This search looks for the biaxial strain in the (001) plane at which the volume per atom of RbKIBr (P4/mmm) equals 47.05 Å³, to within 0.10 Å³. All runs are done with PBE in VASP 6.6.1. A run can be set up at 0, +1.2, +2.4 and +3.6 %, but not at any other setting.

Starting at 0 %, the calculation gives 45.27 Å³.

So far the result is too low. It is known that stretching a crystal usually gives it more volume. This points to +1.2 % as the next setting, which gives 46.18 Å³.

Drawing a straight line through the last two results puts the target near +2.3 %. The next run is at +2.4 %, the nearest setting available, and gives 47.11 Å³.

This is within the tolerance. The search is complete.